This section describes how I searched 12 crystals that contain gallium for a band gap of 2.336 eV (within 0.100 eV), computing the band gap for each candidate in turn with LDA in SIESTA. The structures used here are those obtained from an earlier relaxation with PBE. The table below gives the known mean atomic mass for every candidate.

| candidate | structure | mean atomic mass (u) |
|---|---|---|
| Al2GaP2N | Imm2 | 33.27 |
| Ta12Ga3Ge | Fm-3 | 153.32 |
| Na2LiGaAs2 | Cmce | 45.41 |
| Ga5As2P3 | R3m | 59.14 |
| AlGaIn4Sb6 | P3m1 | 107.21 |
| ScGaN2 | R-3m | 35.67 |
| GaIn4Sb5 | R3m | 113.78 |
| AlGaAu2S4 | I-4 | 77.36 |
| Mg2ScGa3O8 | Cm | 30.77 |
| AlGa2N3 | P6_3mc | 34.74 |
| AlGa3O6 | R-3 | 33.21 |
| GaPb | I-4m2 | 138.46 |

Among crystals that contain gallium, a higher mean atomic mass has mostly gone with a smaller band gap in earlier results, and I chose candidates accordingly.

The first candidate is AlGaIn4Sb6, whose band gap comes out as 0.000 eV.

To raise the result, I turned to Mg2ScGa3O8, which has a lower mean atomic mass of 30.77 u. Its result is 2.392 eV.

With this result, the crystal meets the target value 2.336 eV, and no further candidates were needed.